The question here is what thickness of a film with (11-20) faces brings the mean nearest-neighbour distance of AlInSbP (R3m) to 2.4670 Å, to within 0.0005 Å. Calculations with r2SCAN in VASP answer it. The runs are limited to the following settings: 4.3, 6.5, 8.6 and 10.8 Å.

Starting point 4.3 Å, result 2.4337 Å.

The value from the first run is too low, and that run used the end setting of the range. So the only settings worth trying are on the opposite side. With 6.5 Å the result is 2.4658 Å.

The value is closer but not there yet, so 8.6 Å is next. It gives 2.4670 Å.

This one is inside the tolerance, and the search ends with three runs.